Degree of spin polarisation near the Fermi level as a selection criterion for crystals that contain nickel

The aim is to identify which of 11 crystals that contain nickel has a degree of spin polarisation near the Fermi level of 70 %, within 2 %. The degree of spin polarisation near the Fermi level is calculated for one candidate at a time, using rSCAN in GPAW. The crystal structures used in these calculations had previously been relaxed with PBEsol.

For all candidates, the mean atomic mass is available in advance. The values are as follows.

| candidate | mean atomic mass (u) |
|---|---|
| FeNi3 (Cu3Au type) | 58 |
| NiO (zinc blende) | 37 |
| NiPt3 (Cu3Au type) | 161 |
| VNiSi (half-Heusler) | 46 |
| Li2TiNiS4 (P2/m) | 31 |
| CoNiPtRu (Pmmm) | 103 |
| Ni2Pd (CdI2 type) | 75 |
| FeNiPt2 (P4/mmm) | 126 |
| NiCu (P3m1) | 61 |
| Fe2Ni (Cmme) | 57 |
| FeCoNiPt (Pmmm) | 92 |

The selection of candidates is guided by earlier results for crystals that contain nickel, in which a higher mean atomic mass mostly goes with a lower degree of spin polarisation near the Fermi level. The first candidate is FeNiPt2, whose degree of spin polarisation near the Fermi level comes out as 54 %. Since the result falls short of the target, the next candidate should have a lower mean atomic mass. CoNiPtRu, at 103 u, is selected and yields 19 %. The result for CoNiPtRu moved away from the target, contrary to the rule of thumb, which shows that the mean atomic mass is not the only factor. The search continues. As the result is too low, a candidate with a lower mean atomic mass is taken next. For Li2TiNiS4 (31 u), the calculation gives 71 %. This crystal meets the criterion, and no further candidates need to be examined.